Setting the minimum direct gap of Al2AsP (P-4m2) through adjustment of the shear strain between [001] and [110]

This section determines, by WC calculations in Elk, the shear strain between [001] and [110] that brings the minimum direct gap of Al2AsP (P-4m2) to 1.32 eV with a tolerance of 0.01 eV. Note on method: the structures were relaxed with PBE ahead of, and independently of, the calculations reported here. Runs may be carried out at 0, +1.5, +3 and +4.5 %, and at no other settings.

The first run, at +4.5 %, gives 1.20 eV.

The first run was made at one end of the range of settings, and its value came out too low. Only settings on one side of it therefore remain, so +1.5 % was run next, giving 1.32 eV. The target is reached to within tolerance, and the search ends.